For GaAlP2 (R3m), the task is to locate the biaxial strain in the (11-20) plane that gives a density of 3.310 g/cm³, with a tolerance of 0.005 g/cm³. The runs are done with LDA in SIESTA. The calculations can only be run at the following settings: -2.25, -1.5, -0.75 and 0 %.

We start at 0 % and obtain 3.275 g/cm³. Our current result is too low. We know from physics that stretching a crystal usually lowers its density. This points to −0.75 % as the next setting, and the calculation gives 3.309 g/cm³. The result therefore meets the target of 3.310 g/cm³ within the tolerance, and we end the search.